Which of 17 crystals that contain indium has a band gap of 0.585 eV within 0.100 eV? Candidates are calculated one at a time with LDA in GPAW. Structures: relaxed in advance with PBEsol, not with the method used for these values.

The mean atomic mass of each candidate is already known and is listed below.

\begin{tabular}{lrr}
\hline
candidate & structure & mean atomic mass (u) \\
\hline
In4SbAs2P & Pm & 95 \\
GaInNiTe4 & I-4 & 108 \\
GaInSbP & P3m1 & 84 \\
Cs2InAgCl6 & Fm-3m & 70 \\
ScInBi2O6 & R-3 & 67 \\
YGa4InN6 & Cm & 47 \\
GaInSbAs & Pmm2 & 95 \\
AlInO3 & Cm & 38 \\
In6Se7 & P2\_1/m & 96 \\
NbInSiGeO8 & I-4m2 & 36 \\
Ga7InSe8 & P-42m & 77 \\
ScGa4InN6 & Cm & 44 \\
YGa2InO6 & P-3m1 & 44 \\
Ga5InAs3P3 & Cm & 65 \\
In4As3P & P-43m & 89 \\
ScInN2 & Pmm2 & 47 \\
Ga3InN4 & P-43m & 48 \\
\hline
\end{tabular}

Among crystals that contain indium, mean atomic mass and band gap mostly move in opposite directions in earlier results: a higher mean atomic mass goes with a smaller band gap. The search uses this. Starting with In6Se7, the calculated band gap is 0.000 eV. The result is below the target, so the next candidate has a lower mean atomic mass: GaInSbP, at 84 u. It gives 0.000 eV. Since the value falls short of the target, ScInBi2O6 is chosen next for its lower mean atomic mass of 67 u. Result: 2.624 eV. From a straight line through the two latest results, the target corresponds to a mean atomic mass of about 80 u. The next candidate is Ga7InSe8, at 77 u, with a result of 0.000 eV. By a linear estimate from the last two results, the target lies at a mean atomic mass near 75 u. Cs2InAgCl6, at 70 u, is the closest remaining candidate and gives 0.642 eV. This is the crystal sought, and the search ends.